### Search for a target density in a set of crystals that contain magnesium

Which of 12 crystals that contain magnesium has a density of 4.894 g/cm³, within 0.100 g/cm³? The density is calculated for one candidate at a time with vdW-DF-C09 in SIESTA. For all candidates, the mean atomic mass is available in advance, as follows.

| candidate | mean atomic mass (u) |
|---|---|
| MgZnCd2Te4 (Cm) | 103.1 |
| MgHgSe2 (R3m) | 95.7 |
| MgSnO2 (Imma) | 43.8 |
| MgTa3 (Pm-3n) | 141.8 |
| MgCr2O4 (Cmcm) | 27.5 |
| MgSn5O6 (P4mm) | 59.5 |
| MgGeN2 (P3m1) | 31.2 |
| MgF2 (rutile) | 20.8 |
| LiMg2Ag (Heusler) | 40.9 |
| MgSc2SiO6 (P-6m2) | 23.8 |
| MgZnO2 (P4/mmm) | 30.4 |
| K2Mg2SbP (P4mm) | 46.6 |

In earlier results for crystals that contain magnesium, the mean atomic mass and the density mostly rise together, so that a higher mean atomic mass tends to accompany a higher density. This informs the choice of candidate. MgZnO2 is calculated first. Its density is 5.234 g/cm³. The value lies above the target. Moving to a lower mean atomic mass, the next choice is MgCr2O4 (mean atomic mass: 27.5 u), with the result 4.957 g/cm³. This candidate satisfies the target within the tolerance, which completes the search after two runs.